Among 10 crystals that contain aluminium, a crystal with an elastic constant C12 of 136.3 GPa, within 5.0 GPa, was sought. Candidates were calculated one after another with SevenNet-l3i5 in SevenNet. The volume per atom of each candidate was known from earlier calculations and is listed in the table below.

```
candidate     structure  volume per atom (Å³)
Ti2Al5Co2Rh5       P4mm                  13.5
Al5Ni            I4/mcm                  15.7
MgAl2O4          spinel                   9.7
ScAlO3             R-3c                   9.7
Al2GaIn2P5          R3m                  22.9
NbAlPb2O6         Fm-3m                  12.5
AlIn4N5            R-3m                  12.1
Al3GaIn4S12          R3                  20.3
Al2Ga4As3P3        P3m1                  22.2
Al2GaInP4          P3m1                  22.1
```

The choice of candidates followed earlier results for crystals that contain aluminium, in which a larger volume per atom mostly came with a lower elastic constant C12.

1. The first candidate was MgAl2O4, with an elastic constant C12 of 145.2 GPa.
2. The value lay above the target. AlIn4N5, with a larger volume per atom of 12.1 Å³, was calculated next and gave 135.8 GPa.

This crystal was the one sought, and no further candidates were examined.